# Y2Se3 (Pnma): setting the volume per atom through the choice of biaxial strain in the (001) plane

The question is at which biaxial strain in the (001) plane the volume per atom of Y2Se3 (Pnma) reaches 24.707 Å³, within 0.040 Å³. I approached it with rev-vdW-DF2 calculations in VASP. Calculations can only be run at the following settings: -1, 0, +1 and +2 %.

At 0 %, the calculation gives 24.220 Å³. Because stretching a crystal usually gives it more volume, and the current value is too low, the appropriate next step is +1 %. The run there gives 24.456 Å³. Linearly, the target would be reached at about +2.1 %. The nearest setting available is +2 %, and it yields 24.698 Å³. This lies within the tolerance, so the search ends here.